A crystal is sought among 14 films that contain aluminium whose band gap lies within 0.1 eV of 0.9 eV. The candidates are calculated in turn with r2SCAN, run in the unnamed plane-wave code.

The mean nearest-neighbour distance of each candidate is known from earlier calculations and is listed below.

| candidate | crystal structure | film | mean nearest-neighbour distance (Å) |
|---|---|---|---|
| Nb2Al3Cu(10-10) | P6_3/mmc | 8.8 Å | 2.59 |
| Ta2AlC(10-10) | P6_3/mmc | 10.6 Å | 2.30 |
| Al3Cu2Au(001) | – | 13 Å, Au at the surface | 2.52 |
| ScAlIn2N4(010) | Cm | 5.1 Å | 1.95 |
| AlGaInP3(110) | C222_1 | 10.6 Å | 2.37 |
| Al2In2P3N(11-20) | P3m1 | 9.6 Å | 2.26 |
| ZnAl4As4Se(11-20) | R3m | 8.0 Å | 2.41 |
| Al3Cu2(11-20) | P-3m1 | 8.2 Å | 2.47 |
| K2NaAlF6(110) | Fm-3m | 8.6 Å | 2.02 |
| Al2Cu2Pt(001) | C2/m | 8.9 Å | 2.46 |
| AlGaO3(11-20) | R-3 | 4.9 Å | 1.83 |
| Zn7Al7Sb2P5S7(11-20) | – | 13 Å, Sb at the surface | 2.31 |
| LiAl3(111) | Cu3Au type | 14.0 Å | 2.79 |
| ScZnAlO4(11-20) | R3m | 4.8 Å | 1.87 |

For films that contain aluminium, earlier results suggest that a larger mean nearest-neighbour distance usually comes with a smaller band gap, so the choice follows that trend.

The search begins with Zn7Al7Sb2P5S7(11-20), and the result is 1.9 eV. Since the value exceeds the target, we turn to a crystal with a larger mean nearest-neighbour distance, Al3Cu2(11-20) (2.47 Å). Its result is 0.0 eV. Since the value falls short of the target, we turn to a crystal with a smaller mean nearest-neighbour distance, AlGaInP3(110) (2.37 Å). Its result is 0.9 eV. Since this value is within the tolerance of the target, the crystal is the one sought, found after three runs.